Among 12 crystals of two elements, which has a transverse speed of sound of 3.63 km/s, within 0.09 km/s? To find out, we calculated the transverse speed of sound of one candidate at a time with PBEsol in VASP 6.6.1.

The following table lists the mean nearest-neighbour distance of each candidate, taken from earlier calculations.

| candidate | structure | mean nearest-neighbour distance (Å) |
|---|---|---|
| SnC | zinc blende | 2.1799 |
| Ga2Pt | antifluorite | 2.5635 |
| NbV | P4/nmm | 2.6604 |
| Ni3Au | Cu3Au type | 2.5733 |
| GeTe | rock salt | 2.9533 |
| Zr3C2 | P-3m1 | 2.2687 |
| AlAu3 | Cu3Au type | 2.8561 |
| VMo3 | Immm | 2.6715 |
| Ta3Mo | Fm-3m | 2.8042 |
| VIr | P4/mmm | 2.6472 |
| Si7Sn | R3m | 2.3738 |
| CaTe | rock salt | 3.1499 |

Among crystals of two elements, a larger mean nearest-neighbour distance mostly goes with a lower transverse speed of sound, according to earlier results. This guides which candidate to try next. For the first candidate, Zr3C2, the calculation yields a transverse speed of sound of 3.16 km/s. Since the result is too low, we moved to a smaller mean nearest-neighbour distance and calculated SnC (2.1799 Å), obtaining 3.59 km/s. This crystal therefore meets the requirement, and no further candidates need to be calculated.